**Crystals of space group Cmmm: finding a crystal by its Young's modulus**

Among 16 crystals of space group Cmmm, find one with a Young's modulus of 149.05 GPa to within 10.00 GPa. Each candidate needs its own PBEsol calculation in the unnamed plane-wave code.

Earlier calculations give the volume per atom of each candidate. They are listed below.

| candidate | volume per atom (Å³) |
|---|---|
| NbRuO4 | 11.0 |
| Cu3Rh | 12.0 |
| V4C3O | 8.8 |
| W4C3 | 11.1 |
| In3Pb | 26.8 |
| NbW | 16.4 |
| W2MoO9 | 14.9 |
| Sr3Zr2TiO9 | 13.3 |
| BiVO4 | 12.7 |
| ThTiB4 | 11.2 |
| NbWO4 | 11.3 |
| Zr3GeO8 | 11.9 |
| VIrO4 | 10.1 |
| V5Al | 13.3 |
| NbAl6W | 15.2 |
| In3CoNi2 | 16.7 |

For crystals of space group Cmmm, earlier results link volume per atom and Young's modulus. Where the volume per atom is larger, the Young's modulus is mostly lower. That steers the search.

Start with V5Al. The calculated Young's modulus is 172.92 GPa. This is above the target. Next comes W2MoO9, whose volume per atom is larger: 14.9 Å³. It gives 282.24 GPa. W2MoO9 does not follow the rule of thumb. Its result is further from the target. Other things besides the volume per atom matter, so we press on. A larger volume per atom should bring the value down. So we try NbW, at 16.4 Å³. The result is 237.11 GPa. A larger volume per atom should bring the value down. So we try In3CoNi2, at 16.7 Å³. The result is 155.08 GPa. The search ends here. This crystal is the one.